## Determination of the biaxial strain in the (0001) plane that sets the density of Ga2CS (P3m1)

This section determines the biaxial strain in the (0001) plane for which Ga2CS (P3m1) has a density of 4.725 g/cm³, with a tolerance of 0.010 g/cm³. The calculations were done with VASP at the r2SCAN level. Settings other than 0, +1, +2 and +3 % cannot be run.

A first calculation at +2 % yields 4.583 g/cm³.

Stretching a crystal usually lowers its density, and the value so far is too low. The next run accordingly uses +1 % and yields 4.655 g/cm³.

A straight line through the last two points meets the target at about 0.0 %, so the next run is at 0 %, the nearest available setting. It gives 4.730 g/cm³.

This is within the tolerance, and the search ends.

A complete list of the runs, in order of execution, follows.

```
strain (%)  density (g/cm³)
2                     4.583
1                     4.655
0                     4.730
```